Which of 12 crystals of four elements has a formation energy of -0.65 eV/atom, within 0.09 eV/atom? We calculate the formation energy one candidate at a time with HSE06 in VASP. For guidance, the known mean atomic mass of every candidate is listed here.

```
candidate,structure,mean atomic mass (u)
Cd2Si2Sb3As,C2,90.1
Y3Sc2GaN6,C2/m,42.5
Mg2TiGeO6,C2/m,26.5
HfZn2SnO6,R3,52.4
AgHgSI,Pmma,116.9
Zn4CdTe4Se,Imm2,96.3
LiGaHg2Te4,I-4,123.5
In6SbAsP4,C222,84.1
GaAgHg2S4,I-42m,88.4
BaLiCuO2,Imma,48.0
Mg2Zn3TeSe4,R3m,68.8
La2AlGaO6,R-3,47.1
```

Earlier results for crystals of four elements show that those with a higher mean atomic mass mostly have a higher formation energy. This guides the choice of candidates. A first run on La2AlGaO6 yields -3.17 eV/atom. Below target, so we choose a higher mean atomic mass. LiGaHg2Te4 (123.5 u) gives -0.51 eV/atom. A linear estimate based on the last two results gives a mean atomic mass of about 119.5 u. Of the remaining crystals, AgHgSI is closest at 116.9 u, and its result is -0.35 eV/atom. The result of AgHgSI moved away from the target, against the rule of thumb, so mean atomic mass is not all that counts. The search continues. With the result too high, we turn to Zn4CdTe4Se, which has a lower mean atomic mass (96.3 u). Result: -0.64 eV/atom. This crystal is the one sought, so the search ends after four runs.